We seek, among 15 crystals that contain gold, one whose maximum zone-centre phonon frequency without LO shift is 132 cm⁻¹ within 9 cm⁻¹, calculating the maximum zone-centre phonon frequency without LO shift of one candidate at a time with r2SCAN in GPAW.

Values of mean nearest-neighbour distance from earlier calculations are as follows.

| candidate | structure | mean nearest-neighbour distance (Å) |
|---|---|---|
| In2Au | antifluorite | 2.846 |
| LiMgAuSn | F-43m | 2.874 |
| Ti3Au | Pm-3n | 2.620 |
| Au3Pb | Fm-3m | 2.986 |
| HfAu2 | I4/mmm | 2.909 |
| RbKAu2 | Heusler | 3.480 |
| NaAu3Se2 | P-3m1 | 2.665 |
| LaAu2 | P6/mmm | 2.946 |
| ZnAu2SiS4 | I-4 | 2.266 |
| ZnAu | CsCl type | 2.736 |
| CaAuAs | P6_3/mmc | 2.783 |
| AlCd2AuTe4 | I-42m | 2.701 |
| Cu3Au | Cu3Au type | 2.653 |
| Ti3Au | Cu3Au type | 2.869 |
| GaAuHg2Te4 | I-4 | 2.713 |

In earlier results for crystals that contain gold, the maximum zone-centre phonon frequency without LO shift is mostly lower where the mean nearest-neighbour distance is larger. This is used to select among the candidates. First candidate: NaAu3Se2, with a maximum zone-centre phonon frequency without LO shift of 241 cm⁻¹. Too high. Next candidate, larger in mean nearest-neighbour distance: LaAu2 (2.946 Å), with 135 cm⁻¹. This meets the target of 132 cm⁻¹, so the search ends with this crystal.